Which share of Cl replaced by Br gives LaCl3 (P6_3/m) a density of 4.19 g/cm³, within 0.06 g/cm³? Calculations with PBEsol in the unnamed code will tell us. Here the choice is fixed in advance: a run is possible at 0, 16.7, 66.7, 83.3 and 100 % and at no other setting.

We start at 0 % and get 3.94 g/cm³.

Look at where we started: an end of the range, and the value was already too low. Only one direction is left, so we go to 66.7 %, which gives 4.84 g/cm³.

Drawing a straight line through these two points, the target falls at roughly 19 %. We go to 16.7 %, the closest setting we can use, and get 4.19 g/cm³.

Close enough to 4.19 g/cm³, and the search ends after three runs.